To find the strain along [100] under uniaxial stress giving Fe5Co2NiPd2 (Amm2) a volume per atom of 11.99 Å³ (tolerance 0.01 Å³), a series of PBEsol calculations was run in VASP. Permitted settings for the runs: -2, -1, 0, +1 and +2 %.

A first calculation at 0 % yields 11.92 Å³.

Stretching a crystal usually gives it more volume, and the value so far is too low. The next run accordingly uses +1 % and yields 11.95 Å³.

A straight line through the last two runs reaches the target at about +2.3 %. The nearest available setting is +2 %, which gives 11.98 Å³.

This meets the target of 11.99 Å³ within the tolerance, and the search stops here.